Identifying a crystal with the target lattice parameter a among crystals with the half-Heusler structure

The aim is to find, among 11 crystals with the half-Heusler structure, a crystal whose lattice parameter a is within 0.040 Å of 5.544 Å. Each candidate is calculated in turn with r2SCAN in GPAW 26.7.0. For all candidates, the mean atomic mass is known beforehand and listed below.

```
candidate	mean atomic mass (u)
LiAlSi	21
LiAlSn	51
TiRuTe	92
PdMoSi	77
NbFeSb	90
CuClF	39
LiAlGe	36
LuAuSn	164
CaBrCl	52
HgPtSi	141
AlNiCu	50
```

The choice uses the trend found earlier for crystals with the half-Heusler structure: a higher mean atomic mass mostly comes with a larger lattice parameter a. For the first candidate, HgPtSi, the lattice parameter a is 6.169 Å. Too high. The next candidate has a lower mean atomic mass: PdMoSi, at 77 u, gives 5.910 Å. The value exceeds the target, so CuClF, with a lower mean atomic mass of 39 u, comes next and gives 5.557 Å. This crystal matches the target of 5.544 Å within tolerance and is the one sought, found after three runs.